At which share of Hf replaced by Nb does the lattice parameter a of HfC (rock salt) reach 4.640 Å, within 0.003 Å? Calculations with PET-MAD-S 1.6 in UPET answer this. Only the settings 0, 6.25, 12.5 and 25 % are available for runs.

The result of the first run, at 6.25 %, is 4.629 Å. The value is below the target, and a single run does not show which way to go. A second run at 0 % gives 4.642 Å. Since this falls within the tolerance, the search is complete after two runs.